**Crystals of three elements screened for a given minimum direct gap**

Sought is a crystal among 10 crystals of three elements whose minimum direct gap is 1.072 eV (within 0.050 eV). Candidates are calculated one after the other with HSE03, using VASP 6.6.1. All structures had been relaxed beforehand, with PBE+D3(BJ). The mean atomic mass is already known for each candidate and is listed below.

| candidate | mean atomic mass (u) |
|---|---|
| GaInSe2 (P-6m2) | 85.62 |
| WMoS4 (P-6m2) | 68.01 |
| Bi3SbTe6 (Cm) | 151.43 |
| MgSn5O6 (Cm) | 59.49 |
| LaTaCl8 (P2) | 60.35 |
| ZrHfSe4 (P2_1/m) | 97.60 |
| Sb2Te2S (R3m) | 106.16 |
| GaInTe2 (P-6m2) | 109.94 |
| GaInS2 (P-6m2) | 62.17 |
| SnPbI6 (R3) | 135.91 |

Among crystals of three elements, a higher mean atomic mass has mostly been found together with a smaller minimum direct gap in earlier results. The choice of the next candidate was guided by this. A first calculation for WMoS4 yields 1.900 eV. Since the value is too high, a higher mean atomic mass is looked for. Sb2Te2S (106.16 u) is chosen and gives 0.564 eV. The linear estimate from the last two results is a mean atomic mass of about 91.65 u. The remaining candidate nearest to that is ZrHfSe4, at 97.60 u, and it gave 0.795 eV. Fitting a straight line to the last two results gives a mean atomic mass of about 87.34 u. So GaInSe2 is next, at 85.62 u. Its result is 1.106 eV. Since the result lies within the tolerance of the target, the search among the crystals is ended here, after four runs.